This section determines the strain along [010] under uniaxial stress at which Mg3Zn2CdO6 (Cm) has a uniaxial stress of -1.615 GPa, within 0.300 GPa, using PBEsol in VASP. Only the following settings are available for the runs: -3, -1.5, +1.5 and +3 %.

The first run, at +3 %, gives 3.016 GPa.

Because more stretching needs more tensile stress, a value that is too high calls for a move toward -1.5 %. The run there gives -1.647 GPa.

The target of -1.615 GPa is met within the tolerance, and no further runs are needed.